### Selection from crystals of two elements by minimum direct gap

Which of 16 crystals of two elements has a minimum direct gap of 2.5 eV, within 0.2 eV, is examined here with revPBE+D3(BJ) in SIESTA, the minimum direct gap being calculated for one candidate at a time. Earlier calculations provide the volume per atom for each candidate, as summarized below.

| candidate | structure | volume per atom (Å³) |
|---|---|---|
| SnO2 | rutile | 12.75 |
| KF | rock salt | 19.30 |
| Ge3N4 | I-43d | 11.46 |
| CdTe | wurtzite | 34.43 |
| CdS | zinc blende | 25.17 |
| CdTe | zinc blende | 34.64 |
| CdSe | zinc blende | 28.86 |
| Si3N4 | I-43d | 9.52 |
| MgO | rock salt | 9.38 |
| AlN | wurtzite | 10.28 |
| CdS | wurtzite | 25.04 |
| Cs2O | R-3m | 33.93 |
| Ga2O3 | C2/m | 10.88 |
| RbH | rock salt | 27.12 |
| Sb2Te3 | Pnma | 31.23 |
| ZnS | wurtzite | 19.72 |

In earlier results for crystals of two elements, crystals with a larger volume per atom were mostly found to have a smaller minimum direct gap, and this was taken into account in choosing the next candidate.

The first crystal examined is Si3N4, and its minimum direct gap is 4.3 eV. The result lies above the target. Accordingly, KF, whose volume per atom of 19.30 Å³ is larger, is calculated next and gives 6.4 eV. The result for KF moved away from the target, contrary to the rule of thumb, so the volume per atom alone does not decide the outcome. The search is nevertheless continued. To lower the result, a crystal with a larger volume per atom is selected: CdTe (zinc blende) (34.64 Å³). Its calculation yields 0.9 eV. A straight-line estimate through the latest two results gives a volume per atom of about 30.18 Å³. Of the candidates not yet calculated, Sb2Te3 lies nearest, at 31.23 Å³, and yields 0.3 eV. The rule of thumb is not borne out by Sb2Te3, whose result lies further from the target. Factors other than the volume per atom are evidently involved, and further candidates are calculated. To raise the result, a crystal with a smaller volume per atom is selected: CdS (wurtzite) (25.04 Å³). Its calculation yields 1.5 eV. The last two results, joined by a straight line, indicate a volume per atom of approximately 19.88 Å³. The candidate closest to this, ZnS (19.72 Å³), gives 2.6 eV. The target of 2.5 eV is reached within the tolerance, and the search was completed after six runs with this crystal.